Picking a crystal by longitudinal speed of sound among crystals of space group I-4m2 that contain oxygen

Task: among 11 crystals of space group I-4m2 that contain oxygen, find one with a longitudinal speed of sound of 7.089 km/s, within 0.070 km/s. Each candidate is calculated separately with SevenNet-l3i5+D3(BJ) in SevenNet.

The table below lists the volume per atom of every candidate, taken from earlier calculations.

\begin{tabular}{lr}
\hline
candidate & volume per atom (Å³) \\
\hline
NbInSiGeO8 & 11.28 \\
Hf2SiGeO8 & 11.25 \\
NbInGe2O8 & 11.73 \\
Sc2AsPO8 & 11.20 \\
LuNbSi2O8 & 10.94 \\
HfSi2SnO8 & 10.83 \\
SiGeSn2O8 & 11.26 \\
Zr2SiGeO8 & 11.59 \\
Ti2SiGeO8 & 10.23 \\
ScTaO4 & 13.34 \\
Hf2SiSnO8 & 12.02 \\
\hline
\end{tabular}

To pick the next candidate, we use a trend seen in earlier results for crystals of space group I-4m2 that contain oxygen: a larger volume per atom mostly comes with a lower longitudinal speed of sound.

As a first candidate, Ti2SiGeO8 gives 8.981 km/s. With the value above the target, Hf2SiSnO8 is chosen for its larger volume per atom of 12.02 Å³. It yields 6.357 km/s. The last two results, joined by a straight line, point to a volume per atom of about 11.52 Å³. Of those left, Zr2SiGeO8 with 11.59 Å³ is nearest. It yields 8.065 km/s. A straight line through the last two results puts the target at a volume per atom of about 11.84 Å³. Among the candidates left, NbInGe2O8 comes nearest (11.73 Å³), and it gives 7.063 km/s. Here the search ends, since this is the crystal we wanted.